### Finding the biaxial strain in its plane that gives ScTeCl (single layer) a target band gap

Target: a band gap of 1.033 eV ± 0.020 eV for ScTeCl (single layer). The setting varied is biaxial strain in its plane, and each run is a PBEsol calculation in FLEUR. The available settings are limited to 0, +1, +2 and +3 %.

The first run, at +1 %, gives 0.920 eV. Too low so far. To establish the direction, a second point is taken at +3 %, which yields 1.139 eV. A straight line through the last two runs reaches the target at about +2.0 %. The nearest available setting is +2 %, which gives 1.032 eV. The value is accepted, being within the tolerance, and the search ends.